### A crystal with a target minimum direct gap among crystals that contain boron

The target is a minimum direct gap of 2.4 eV, within 0.2 eV, among 12 crystals that contain boron. Each candidate's minimum direct gap is calculated in turn with r2SCAN in GPAW. The structures used here were relaxed beforehand with PBEsol. Below is the mean atomic mass of each candidate, which is already known.

| candidate | structure | mean atomic mass (u) |
|---|---|---|
| BN | zinc blende | 12.4 |
| GaB2P3 | P3m1 | 30.7 |
| GaBP2 | P-4m2 | 35.6 |
| AlBN2 | P-4m2 | 16.5 |
| B2SbP | P3m1 | 43.6 |
| ScGaB2N4 | P-42m | 24.0 |
| GaBO3 | R-3c | 25.7 |
| YAl4BN6 | P3m1 | 24.3 |
| AlBN2 | P3m1 | 16.5 |
| Al3BAs2P2 | Pmm2 | 37.9 |
| InB5As6 | Cm | 51.5 |
| ScBN2 | P3m1 | 20.9 |

Earlier results for crystals that contain boron point to a rule that holds for most of them: a higher mean atomic mass goes with a smaller minimum direct gap. The candidates were picked on that basis.

The search begins with B2SbP, whose minimum direct gap is 1.4 eV. The value is too low, so a lower mean atomic mass is needed. Al3BAs2P2, at 37.9 u, gives 0.9 eV. Contrary to expectation from mean atomic mass, the result for Al3BAs2P2 lies further from the target. The search continues with another candidate. Since the value is too low, the next choice is GaB2P3, whose mean atomic mass is lower at 30.7 u. The result is 1.5 eV. A straight line through the last two results puts the target at a mean atomic mass of about 19.9 u. Of those left, ScBN2 comes nearest (20.9 u), and it gives 2.3 eV. So this crystal is the one that was wanted, and no further candidates need to be checked.